A target minimum direct gap among crystals that contain sulfur

The task is to find, among 8 crystals that contain sulfur, one with a minimum direct gap of 5.376 eV, give or take 0.200 eV. Each candidate is calculated in turn with G0W0@PBE in ABINIT 10.8.3. These calculations start from structures relaxed with PBEsol.

The mean atomic mass of each candidate is known in advance, as the table shows:

```
candidate	structure	mean atomic mass (u)
Li2S	antifluorite	15.3
CsKS	half-Heusler	68.0
MgS	rock salt	28.2
Y2Se2S	P-6m2	73.6
SrHfS3	P3m1	72.5
Cd3Te2S	P3m1	104.1
RbAgS	P4/nmm	75.1
KAuS	Cmcm	89.4
```

The choice of candidates draws on a trend seen in crystals that contain sulfur. There, a higher mean atomic mass mostly goes with a smaller minimum direct gap.

Starting with SrHfS3, we get 2.692 eV.

The result falls short. We turn to a crystal with a lower mean atomic mass: MgS, at 28.2 u. Its result is 5.275 eV.

It lies within the tolerance, so this is the crystal that was sought. The search took two runs.